It is to be found which of 14 crystals that contain tin reaches a volume per atom of 16.3 Å³ to within 0.7 Å³. For this, SCAN calculations in VASP are run on one candidate at a time. For all candidates, the mean atomic mass is known in advance. The values are given in the following table.

```
candidate              mean atomic mass (u)
Li2CdSn (P-6m2)                       61.25
Ba2TiSnO6 (P4/mmm)                    53.72
Ba3SnO4 (Amm2)                        74.34
Sn3PbTe4 (Pm-3m)                     134.22
SnS2 (Fd-3m)                          60.94
Ca2SnPBr3 (P4/mmm)                    67.08
LiMgAuSn (F-43m)                      86.73
SnO2 (Pbcn)                           50.24
ZnSnSb2 (I-42d)                      106.90
Au3Pd4Sn2 (P-3m1)                    139.33
Si3Ge5Sn2 (I-4m2)                     68.48
Ca3SnO (Pm-3m)                        50.99
Si5Sn7 (Pm)                           80.95
LiInSn (half-Heusler)                 80.16
```

In choosing candidates, use is made of earlier results for crystals that contain tin, in which a larger volume per atom was mostly found where the mean atomic mass was higher.

A first calculation was made for Ba2TiSnO6, giving 13.4 Å³. Since the result was too low, Ca2SnPBr3 was chosen next for its higher mean atomic mass of 67.08 u. A value of 29.3 Å³ was obtained. According to a straight line through the last two results, a mean atomic mass of about 56.16 u is needed. The nearest remaining candidate, SnS2 (60.94 u), gave 23.6 Å³. The search has been concluded without a match. On the basis of the results obtained so far and the rule used to guide the search, the wanted crystal is expected to have a mean atomic mass between 53.72 u and 60.94 u, but none of the untried candidates falls in that range. The closest result, 13.4 Å³, was obtained for Ba2TiSnO6.